The aim is a Fermi velocity of 4.58 ×10⁵ m/s (tolerance 0.01 ×10⁵ m/s) for CoPtW2 (Pmm2), to be reached by adjusting the pressure. All runs are carried out with VASP 6.6.1 at the optB86b-vdW level. Runs are limited to the following settings: 0, 2, 4 and 8 GPa.

At 0 GPa, a value of 4.39 ×10⁵ m/s is obtained. The first run was made at an extreme of the available settings, and the value obtained was too low. Only the settings on one side therefore remain, and 4 GPa is taken next. It gives 4.49 ×10⁵ m/s. A linear estimate from the last two results places the target near 7.6 GPa. The closest setting available is 8 GPa, which yields 4.58 ×10⁵ m/s. The run at 8 GPa gives 4.58 ×10⁵ m/s, which satisfies the target. In all, three runs were required.